This search covers 11 crystals of space group R-3m, and the aim is an elastic constant C13 of 93.56 GPa within 3.00 GPa. Candidates are calculated one by one with PET-OMat-S in UPET.

The table below lists the mean nearest-neighbour distance for each candidate, taken from earlier calculations.

| candidate | mean nearest-neighbour distance (Å) |
|---|---|
| Sc4GaPt3 | 2.84 |
| CrCo3 | 2.48 |
| VAgTe2 | 2.85 |
| HgPSe2 | 2.74 |
| Y4MgScIr2 | 3.06 |
| CdNiO2 | 2.20 |
| Co3Pd2Si10 | 2.34 |
| SiC4 | 1.61 |
| AuSbO2 | 2.12 |
| CaZnTe2 | 3.00 |
| SiSn4 | 2.73 |

Among crystals of space group R-3m, a larger mean nearest-neighbour distance has mostly gone with a lower elastic constant C13 in earlier results. The choice of candidates follows this trend.

1. The first candidate is Sc4GaPt3, with an elastic constant C13 of 85.56 GPa.
2. This is too low, so a crystal with a smaller mean nearest-neighbour distance is next: SiSn4, with 2.73 Å. It gives 19.52 GPa.
3. Moving away from the target, the result for SiSn4 goes against the rule of thumb, and the mean nearest-neighbour distance is evidently not all that counts. The search goes on. Since the result is below the target, the next candidate has a smaller mean nearest-neighbour distance. The choice is SiC4 (1.61 Å), which gives 91.51 GPa.

Thus the crystal being looked for is found after three runs.